### Tuning the density of LaSnO (P4/nmm) by share of Sn replaced by Pb

We search for the share of Sn replaced by Pb that brings the density of LaSnO (P4/nmm) to 7.89 g/cm³ ± 0.07 g/cm³, using SevenNet-0 in SevenNet 0.13.0. Runs are restricted to 0, 25, 50, 75 and 100 %, with no intermediate settings possible.

At 50 %, the first calculation yields 7.19 g/cm³. This is too low, and one run does not show which way to go. A second run at 25 % gives 6.82 g/cm³. The last two runs, joined by a straight line, point to about 97 %. At 100 %, the nearest setting available, the result is 7.93 g/cm³. That matches the target of 7.89 g/cm³ within the tolerance, and the search stops here.